The question addressed here is at which strain along [010] under uniaxial stress the volume per atom of MgSnO2 (Imma) comes to 16.182 Å³ within 0.006 Å³. Calculations with r2SCAN+D3(BJ) in the unnamed plane-wave code provide the answer. Runs can be carried out at -3.6, -2.4, -1.2 and 0 %, and at no other setting.

At 0 %, the initial run gives 16.267 Å³. It is known that stretching a crystal usually gives it more volume. As the result so far is too high, the search moves to -1.2 %, where the value is 16.228 Å³.

The last two runs, joined by a straight line, point to roughly -2.6 %. At -2.4 %, the closest setting that can be used, the result is 16.185 Å³. With the result inside the tolerance, the search is complete after three runs.